The aim is to identify, among 9 crystals of two elements, one with a volume per atom of 16.446 Å³ within 0.500 Å³, and to this end the candidates are calculated one at a time with PBE in the unnamed code.

Already known for each candidate is the mean atomic mass, which the following table lists.

| candidate | structure | mean atomic mass (u) |
|---|---|---|
| Si3S | Im-3m | 29.1 |
| Ti3Al | Imm2 | 42.6 |
| Mo2As | P4/nmm | 88.9 |
| Al2Ni | CdI2 type | 37.6 |
| Ni4Cu | P6_3/mmc | 59.7 |
| CsRe2 | I4_1/amd | 168.4 |
| Al5Ni | Cmmm | 32.3 |
| Tl3Cl | Cu3Au type | 162.1 |
| Ge3Se4 | Pm-3m | 76.3 |

Among crystals of two elements, a higher mean atomic mass has mostly gone together with a larger volume per atom in earlier results, which provides a guide for the search.

For the first candidate, Tl3Cl, the result is 31.507 Å³. With the value too high, the next choice is Ti3Al, which has a lower mean atomic mass of 42.6 u and gives 16.877 Å³. The search therefore ends with this crystal, which matches the target of 16.446 Å³ after two runs.